Using PBE in VASP, we determine the biaxial strain in the (100) plane at which TiSnPb2O6 (Pmm2) attains a density of 7.99 g/cm³, to within 0.01 g/cm³. We compute this quantity only at -1.5, -0.75, 0, +0.75 and +1.5 %.

A first calculation at -1.5 % gives 8.29 g/cm³. So far the value is too high. The known trend that stretching a crystal usually lowers its density points toward 0 %, and the run there produces 8.14 g/cm³. From a linear estimate, the target lies at about +1.50 %. The nearest setting we can use is +1.5 %, and it yields 7.99 g/cm³. With 7.99 g/cm³ at +1.5 %, the result matches the target of 7.99 g/cm³, and the search takes three runs.